Calculations with PET-OMAD-S in UPET 0.3.1 are used to find the biaxial strain in the (100) plane at which the density of AgW6 (Fmmm) comes to 17.872 g/cm³, to within 0.030 g/cm³. Calculations are available only at -1.6, -0.8, 0, +0.8 and +1.6 %.

A first calculation at 0 % yields 18.156 g/cm³. So far the result is too high. It is known that stretching a crystal usually lowers its density. The search therefore moves to +0.8 %, and the result there is 18.014 g/cm³. A straight line through the last two runs reaches the target at about +1.60 %. The nearest available setting lies at +1.6 %, where the result is 17.870 g/cm³. The value is thus close enough to the target of 17.872 g/cm³, and the search concludes.

The table below summarises every run described above, in the sequence in which it was performed.

```
strain (%),density (g/cm³)
0,18.156
0.8,18.014
1.6,17.870
```